Which of these 12 crystals that contain germanium has a minimum direct gap of 3.35 eV, within 0.03 eV? I calculated the minimum direct gap one candidate at a time with LDA in CP2K.

From earlier calculations, the mean nearest-neighbour distance of each candidate is already known:

| candidate | structure | mean nearest-neighbour distance (Å) |
|---|---|---|
| Ge5Te2Se2S | Cm | 2.63 |
| GePbAsP | R3m | 2.40 |
| Si3Ge12Sn | Pm | 2.40 |
| SiGe | Ama2 | 2.35 |
| SiGe | Cc | 2.35 |
| Si5GeSn2 | Cmm2 | 2.42 |
| Si5Ge | C2/m | 2.33 |
| SiGe2 | P-3m1 | 2.37 |
| YGe2SbTe5 | P3m1 | 2.93 |
| ScInSiGeO7 | P1 | 1.74 |
| Si3Ge | C2/m | 2.34 |
| Si7Ge3 | Imm2 | 2.35 |

Past results on crystals that contain germanium point one way. A larger mean nearest-neighbour distance usually comes with a smaller minimum direct gap, and that helps decide what to try. First candidate: Ge5Te2Se2S. Its minimum direct gap comes out at 0.34 eV. The result is below the target, so the next candidate should have a smaller mean nearest-neighbour distance. ScInSiGeO7 has 1.74 Å and comes out at 3.35 eV. That matches the target of 3.35 eV, and the search is done after two runs.